# Searching among crystals that contain molybdenum for a given minimum direct gap

The aim is to identify, among 13 crystals that contain molybdenum, one with a minimum direct gap of 1.04 eV within 0.03 eV, and to this end the candidates are calculated one at a time with PBE in Quantum ESPRESSO 7.5. Structural relaxation had been performed earlier with PBE+D3(BJ), and the resulting crystal structures were used as they were. Already known for each candidate is the mean atomic mass, which the following table lists.

```json
[
  {"candidate": "MoSeS", "structure": "P-3m1", "mean atomic mass (u)": 68.99},
  {"candidate": "WMoTeSe3", "structure": "P3m1", "mean atomic mass (u)": 107.38},
  {"candidate": "Mo2SeS3", "structure": "Pmm2", "mean atomic mass (u)": 61.18},
  {"candidate": "MoSe2", "structure": "R3m", "mean atomic mass (u)": 84.63},
  {"candidate": "MoTeS", "structure": "P6_3mc", "mean atomic mass (u)": 85.20},
  {"candidate": "Mo4Te3S5", "structure": "Cm", "mean atomic mass (u)": 77.24},
  {"candidate": "MoS2", "structure": "P6_3/mmc", "mean atomic mass (u)": 53.36},
  {"candidate": "MoS2", "structure": "R3m", "mean atomic mass (u)": 53.36},
  {"candidate": "WMoSe4", "structure": "Pmmn", "mean atomic mass (u)": 99.28},
  {"candidate": "MoTeSe", "structure": "P-6m2", "mean atomic mass (u)": 100.84},
  {"candidate": "Mo2Se3S", "structure": "P-6m2", "mean atomic mass (u)": 76.81},
  {"candidate": "W2Mo2SeS7", "structure": "P3m1", "mean atomic mass (u)": 71.91},
  {"candidate": "MoSeS", "structure": "P6_3mc", "mean atomic mass (u)": 68.99}
]
```

The choice of candidates is guided by earlier results for crystals that contain molybdenum, in which the minimum direct gap is mostly smaller where the mean atomic mass is higher. The search opens with MoSe2, for which the minimum direct gap comes to 1.54 eV. With the value too high, the next choice is WMoTeSe3, which has a higher mean atomic mass of 107.38 u and gives 0.95 eV. A straight line through the last two results puts the target at a mean atomic mass of about 103.91 u. Among the remaining candidates, MoTeSe comes nearest, with 100.84 u, and it gives 0.64 eV. With MoTeSe, the result moves away from the target rather than towards it, indicating that the mean atomic mass is not the whole story. The search continues with the remaining candidates. Because the value is below the target, MoTeS is tried next, since its mean atomic mass of 85.20 u is lower. It returns 1.30 eV. Because the value exceeds the target, WMoSe4 is tried next, since its mean atomic mass of 99.28 u is higher. It returns 1.06 eV. This crystal thus meets the target of 1.04 eV, which concludes the search.